**Finding the biaxial strain in the (001) plane that gives LiInO2 (I4_1/amd) the wanted minimum direct gap**

The goal is a minimum direct gap of 2.43 eV for LiInO2 (I4_1/amd), within 0.01 eV. We vary the biaxial strain in the (001) plane and calculate each setting with PBEsol in VASP 6.6.1. We pick the answer from -1, 0, +1 and +2 %, because those are the only settings we can run.

We begin with 0 %, which gives 2.54 eV. This is too high, and one run does not show which way to go, so we try -1 % next. It gives 2.55 eV. We move away from the target, so the next run goes the other way, to +2 %, and yields 2.43 eV. That is within the tolerance, so no further runs are needed.